**Selecting a crystal by longitudinal speed of sound from a set of crystals of three elements**

Which of 9 crystals of three elements has a longitudinal speed of sound of 8.73 km/s, to within 0.20 km/s? We calculate the longitudinal speed of sound for one candidate at a time, using SevenNet-0 in SevenNet 0.13.0. We start from what earlier calculations have already established, namely the mean nearest-neighbour distance of each candidate, given in the table that follows.

\begin{tabular}{lr}
\hline
candidate & mean nearest-neighbour distance (Å) \\
\hline
CsMnH3 (cubic perovskite) & 2.212 \\
LaNbGe3 (P6\_3/mmc) & 2.699 \\
SiGeO4 (Cmmm) & 1.823 \\
ZrHf3Se8 (Pmm2) & 2.726 \\
Al2CuAg (Cm) & 2.609 \\
BeNiPt2 (P4/mmm) & 2.563 \\
Nb5VPt2 (P-4m2) & 2.634 \\
La3NbO7 (Cmmm) & 2.183 \\
TaNbP2 (Imm2) & 2.527 \\
\hline
\end{tabular}

For crystals of three elements, earlier results indicate that mean nearest-neighbour distance and longitudinal speed of sound mostly run against each other. A larger mean nearest-neighbour distance tends to mean a smaller value of longitudinal speed of sound, and we let this steer the search.

1. We start with CsMnH3, for which the calculation gives 4.25 km/s.
2. The value lies below the target, so the next candidate should have a smaller mean nearest-neighbour distance. We take SiGeO4, with 1.823 Å, and obtain 9.38 km/s.
3. This is too high, so we turn to a crystal with a larger mean nearest-neighbour distance: La3NbO7, whose mean nearest-neighbour distance is 2.183 Å. It gives 6.02 km/s.

We now check whether any candidate remains worth computing. The results collected so far, interpreted through the rule that guided the search, indicate that the wanted crystal has a mean nearest-neighbour distance between 1.823 Å and 2.183 Å. Among the untried candidates there is none with a mean nearest-neighbour distance in that range, so the search for 8.73 km/s ends here after three runs. The closest value we reached was 9.38 km/s, belonging to SiGeO4.